## Searching crystals that contain lutetium for a target formation energy

Calculations with PBE in VASP, made for one candidate at a time, are to find which of 15 crystals that contain lutetium has a formation energy of -3.5658 eV/atom, within 0.1000 eV/atom.

The candidates and their known mean atomic masses are as follows.

| candidate | structure | mean atomic mass (u) |
|---|---|---|
| LuMnPb4 | P2/m | 176.5 |
| LaLuTa2O8 | P-1 | 67.0 |
| La2LuScO6 | Pm | 59.4 |
| LuTaO4 | Cmmm | 70.0 |
| LuAlN2 | I4_1/amd | 57.5 |
| LaLuAl2O6 | R3 | 46.4 |
| Lu3Mn2GePb2 | Cmcm | 140.2 |
| Lu2Ga3In3 | Pmm2 | 112.9 |
| LuCo4Ni | P-6m2 | 78.2 |
| La2Lu4Mn23 | Imm2 | 77.3 |
| LuGaSn | Imma | 121.1 |
| LuCoB4 | Pbam | 46.2 |
| LuYO3 | P6_3/mmc | 62.4 |
| LaLuAl2O6 | P4/mmm | 46.4 |
| LuMn2Sb2 | P-3m1 | 105.7 |

Earlier results for crystals that contain lutetium show that those with a higher mean atomic mass mostly have a higher formation energy. This relation guides the choice among the candidates. The first candidate is LuTaO4, whose formation energy comes out as -3.2201 eV/atom. This is too high, so a crystal with a lower mean atomic mass comes next: LuYO3, with a mean atomic mass of 62.4 u. It gives -3.5911 eV/atom. This crystal meets the target, and the search ends after two runs.